We look for a crystal with a Young's modulus of 32 GPa within 2 GPa among 10 crystals of space group P3m1. Each candidate gets its own WC calculation in SIESTA. Earlier calculations give the formation energy of each candidate, as the following table lists.

| candidate | formation energy (eV/atom) |
|---|---|
| Zn3CdSeS3 | -0.7019 |
| Al2SbAs | -0.2723 |
| CuAsS2 | -0.2223 |
| AlGaBi2 | 0.0881 |
| CdHgSeS | -0.4237 |
| MgHgSe2 | -0.7652 |
| CsKHfF6 | -3.6930 |
| GaAlSb2 | -0.1218 |
| CsHfTlF6 | -3.4125 |
| MgHgTe2 | -0.4814 |

We let earlier results guide the choice: for crystals of space group P3m1, the Young's modulus is mostly higher where the formation energy is higher.

The first candidate is Al2SbAs, and its Young's modulus comes out as 82 GPa. The result exceeds the target. Next comes CsHfTlF6, whose formation energy is lower at -3.4125 eV/atom, and it yields 27 GPa. We need a higher formation energy and take MgHgSe2, with -0.7652 eV/atom. It returns 33 GPa. This meets the target 32 GPa, so this crystal is the one we look for. The search ends after three runs.